Which of 10 crystals that contain silicon has a maximum zone-centre phonon frequency without LO shift of 292 cm⁻¹, within 30 cm⁻¹? To answer this, MACE-MPA-0 calculations in MACE were run for one candidate at a time. Known values of the mean atomic mass for the candidates were as follows.

```json
[
  {"candidate": "NiIr2Mo2Si4 (P3m1)", "mean atomic mass (u)": 83.04},
  {"candidate": "Ba2ZrSi2O8 (P4bm)", "mean atomic mass (u)": 42.31},
  {"candidate": "ZrSiO4 (Cmmm)", "mean atomic mass (u)": 30.55},
  {"candidate": "ZrZn2SiO6 (R3)", "mean atomic mass (u)": 34.61},
  {"candidate": "Si3Ge (C2)", "mean atomic mass (u)": 39.22},
  {"candidate": "Co3PdSi2Ge2 (Pm)", "mean atomic mass (u)": 60.58},
  {"candidate": "La2AuPdSi4 (Amm2)", "mean atomic mass (u)": 86.69},
  {"candidate": "Hf2Si2SeS (P4mm)", "mean atomic mass (u)": 87.36},
  {"candidate": "ZnIn2SiO6 (P-6m2)", "mean atomic mass (u)": 41.91},
  {"candidate": "Hf3NiSi4 (Pm)", "mean atomic mass (u)": 88.31}
]
```

Earlier data on crystals that contain silicon linked a higher mean atomic mass with a lower maximum zone-centre phonon frequency without LO shift in most cases. This relation, limited to crystals that contain silicon, directed the search.

The search began with NiIr2Mo2Si4, which gave 331 cm⁻¹.

Since the value exceeded the target, Hf2Si2SeS was chosen for its higher mean atomic mass of 87.36 u. Its result was 295 cm⁻¹.

This was the crystal sought, and the search for 292 cm⁻¹ ended after two runs.